The task is to find, among 11 films that contain aluminium, one whose surface energy is 0.9 J/m² to within 0.1 J/m². Each candidate is calculated separately with PET-OMat-S+D3(BJ) in UPET. From earlier calculations we know the mean nearest-neighbour distance of each candidate. These values are collected below.

```
candidate          crystal structure    film  mean nearest-neighbour distance (Å)
ScAlIn2N4(010)                    Cm   8.6 Å                                 1.98
Al2Ga3Sb5(11-20)                 R3m   4.3 Å                                 2.63
Al2Ga3P5(100)                  I-4m2   5.8 Å                                 2.34
AlB2AsP2(010)                   Imm2   6.9 Å                                 2.05
AlInAsP(11-20)                   R3m   4.0 Å                                 2.40
Al2GaSbAs2(11-20)               P3m1   4.1 Å                                 2.46
Al2BAs3(010)                    Imm2  11.4 Å                                 2.23
Al6SbAs5(10-10)                 P31m   6.1 Å                                 2.45
Al2O3(0001)                     R-3c   4.4 Å                                 1.75
Al2InN3(11-20)                  P3m1   4.9 Å                                 1.88
AlGa3As2P2(010)                   Cm   9.8 Å                                 2.37
```

Among films that contain aluminium, a larger mean nearest-neighbour distance mostly goes with a lower surface energy, according to earlier results. We use this to choose the next candidate.

1. The first candidate is Al2Ga3Sb5(11-20), with a surface energy of 0.6 J/m².
2. To bring the value up, we pick a crystal whose mean nearest-neighbour distance is smaller: Al2GaSbAs2(11-20), at 2.46 Å. The result is 0.7 J/m².
3. A linear estimate based on the last two results points to a mean nearest-neighbour distance of about 2.12 Å. We take AlB2AsP2(010), whose mean nearest-neighbour distance of 2.05 Å is closest among those left, and get 1.3 J/m².
4. The linear estimate from the last two results is a mean nearest-neighbour distance of about 2.32 Å. Of the crystals left, Al2Ga3P5(100), at 2.34 Å, is nearest, and it gives 1.1 J/m².
5. To bring the value down, we pick a crystal whose mean nearest-neighbour distance is larger: Al6SbAs5(10-10), at 2.45 Å. The result is 0.9 J/m².

This is the crystal we were looking for, so the search ends here.